At which pressure does the lattice parameter c of AlB3N4 (P-6m2) reach 11.6425 Å, within 0.0900 Å? Calculations with PBE+D3(BJ) in the unnamed code answer this. At settings other than 0, 2, 4, 6 and 8 GPa, no runs can be done.

A first calculation at 0 GPa returns 13.0737 Å. The value so far is too high. Since pressure usually shortens the lattice parameters, the next run moves to 4 GPa, which gives 11.9207 Å. Since the last step fell short, the next run goes further, to 8 GPa, and gives 11.3336 Å. Following a straight line through the last two runs leads to about 5.9 GPa. At 6 GPa, nearest to that, the result is 11.5954 Å. This falls within the tolerance, so the search for 11.6425 Å ends with four runs.